## Setting the band gap of GeO2 (rutile) by biaxial strain in the (110) plane

At which biaxial strain in the (110) plane does the band gap of GeO2 (rutile) reach 3.13 eV, within 0.02 eV? Calculations with GLLB-SC in GPAW are used to find out. The structures used here had been relaxed beforehand with a different method, PBEsol. Runs can be done only at 0, +0.5, +1 and +1.5 %, and at no other settings.

The first run, at 0 %, gives 3.43 eV. Run one used an extreme setting, and its value was too high. That leaves settings on one side only, and +0.5 % comes next, giving 3.28 eV. A linear estimate from the last two runs points to about +1.00 %. The closest setting we can use is +1 %, and it gives 3.13 eV. This is close enough to 3.13 eV, and the search ends.